This search varies the pressure for ZnSO4 (F-43m). The target is a density of 2.335 g/cm³, give or take 0.008 g/cm³. The calculations use PET-OMat-S in UPET. Calculations can be done for 0, 1.5, 3, 4.5 and 6 GPa and for no other setting.

The search begins with a run at 0 GPa, which gives 2.212 g/cm³. The value so far is too low. We know that pressure raises the density. This points to 1.5 GPa as the next setting. It gives 2.256 g/cm³. By a linear estimate, the target lies at about 4.2 GPa. The next run is at 4.5 GPa, the nearest available setting. It yields 2.335 g/cm³. This result meets the target. The search stops after three runs.

The runs appear below in the order in which they were carried out.

```
pressure (GPa),density (g/cm³)
0,2.212
1.5,2.256
4.5,2.335
```